# Searching among crystals that contain sulfur for a crystal with a chosen minimum direct gap

Calculations at the r2SCAN level in VASP 6.6.1 are used here to find, one by one, which of 13 crystals that contain sulfur has a minimum direct gap of 2.6 eV, within 0.1 eV.

Each candidate's formation energy, taken from earlier calculations, appears in the following table.

| candidate | formation energy (eV/atom) |
|---|---|
| Pb7Te3Se3S (Cm) | -0.583 |
| Zn2BeTeS2 (Imm2) | -0.792 |
| CdSbS2Br (C2/m) | -0.677 |
| In4TeSeS2 (Fmm2) | -0.504 |
| Cd2SeS (I2_12_12_1) | -0.770 |
| Mg7SeS6 (Imm2) | -1.625 |
| Pb6Te3SeS2 (Pmmm) | -0.525 |
| Cd8TeSe3S4 (P3m1) | -0.729 |
| YCuS2 (R-3m) | -1.538 |
| La2CdS4 (spinel) | -1.927 |
| CaBe6CdS8 (P-42m) | -1.107 |
| BaS (zinc blende) | -2.138 |
| Cu2SiSeS2 (Imm2) | -0.503 |

For crystals that contain sulfur, earlier results indicate that minimum direct gap mostly falls where formation energy is higher. The search uses this to pick candidates. The first candidate is Cd2SeS, with a minimum direct gap of 1.2 eV. Since the result is too low, YCuS2 is chosen next for its lower formation energy of -1.538 eV/atom, and it gives 2.6 eV. That matches 2.6 eV closely enough, so the search stops after two runs.